We seek the share of N replaced by B that brings the lattice parameter c of Ti3CN2 (P-3m1) to 7.3564 Å, within 0.0060 Å, using GFN1-xTB calculations in tblite. Runs can be made only at 0, 5.56, 12.5 and 25 %.

Starting at 0 %: 7.3235 Å. Since the first run already sat at an end of the range and came out too low, every remaining candidate lies on one side of it. Next: 5.56 %. Result: 7.3373 Å.

Estimate (straight line, last two runs): 13.3 %. Available setting closest to it: 12.5 %, with 7.3550 Å. The target is 7.3564 Å, and this result is within the tolerance. Total: three runs.